# Identifying a crystal with a specified volume per atom among crystals of space group C2/m

The aim is to find which of 14 crystals of space group C2/m has a volume per atom of 15.6 Å³, within 0.3 Å³. The volume per atom is calculated for one candidate at a time with LDA in VASP. The table lists the mean atomic mass of the candidates, which is already available.

| candidate | mean atomic mass (u) |
|---|---|
| Cs5KCl6 | 76.4 |
| AlInO3 | 38.0 |
| Ta3Nb2C5 | 78.9 |
| Li5AuCl6 | 37.0 |
| Ba2LaTaO6 | 69.1 |
| Nb2O5 | 38.0 |
| W3Mo2 | 148.7 |
| Zr2SiGeO8 | 34.3 |
| ZrTi3O8 | 30.2 |
| AlGaO3 | 28.9 |
| Co3Pd4 | 86.1 |
| FeCoNi | 57.8 |
| ScAlO3 | 24.0 |
| CoNi2Ru | 69.3 |

The choice was guided by earlier results for crystals of space group C2/m, in which a higher mean atomic mass mostly comes with a larger volume per atom.

The first calculation is for Ta3Nb2C5 and gives 10.8 Å³.

Too low a value calls for a higher mean atomic mass. The next candidate, Co3Pd4 with 86.1 u, gives 12.6 Å³.

Because the result is too low, W3Mo2 is calculated next, as its mean atomic mass of 148.7 u is higher. It gives 15.4 Å³.

The result matches the target of 15.6 Å³, so this is the crystal sought. The search took three runs.